# Selecting one of the crystals of four elements by its shear modulus

Among 11 crystals of four elements, we look for one with a shear modulus of 147.17 GPa ± 3.00 GPa. Candidates are calculated one by one with PET-MAD-S 1.6+D3(BJ) in UPET.

Earlier calculations give the volume per atom of each candidate:

```
candidate    structure  volume per atom (Å³)
BiSbTe2Se           Cm                31.844
ZnHgBiI           P3m1                34.927
Na3Li3I2Cl4       P2/m                22.075
Mo4TeSe4S3          Cm                20.190
Hg6Te4SeS         C222                32.266
Rb4TiPtCl12      P-3m1                26.663
BiAs3Te5Se          Cm                29.475
Ga2In4Se5S          Cm                27.031
GaAgTeS            R3m                25.934
ZrHf3Si4S4        I4mm                16.431
Sc4AlGa3N8          Cm                10.054
```

Earlier results for crystals of four elements show that those with a larger volume per atom mostly have a lower shear modulus. This guides the choice.

Ga2In4Se5S is calculated first and gives 17.37 GPa. The last result is below the target, so Sc4AlGa3N8 follows, whose volume per atom of 10.054 Å³ is smaller. It yields 146.33 GPa. That matches the target of 147.17 GPa, and the search among the crystals stops here.